This section asks which share of Se replaced by Te gives Ta2PdSe3S3 (single layer) a mean nearest-neighbour distance of 2.4615 Å, within 0.0030 Å, and answers it with PBE calculations in VASP. Calculations can be done at 0, 33.3, 66.7 and 100 % and at no other setting.

Starting at 33.3 %, the result is 2.4800 Å.

This is too high, and one run does not show which way to go, so a second run is made at 100 %. It gives 2.5258 Å.

By a linear estimate from the last two runs, the target lies at about 6 %. The next run is at 0 %, the nearest available setting, and gives 2.4605 Å.

This meets the target. The setting 0 % gives 2.4605 Å, reached in three runs.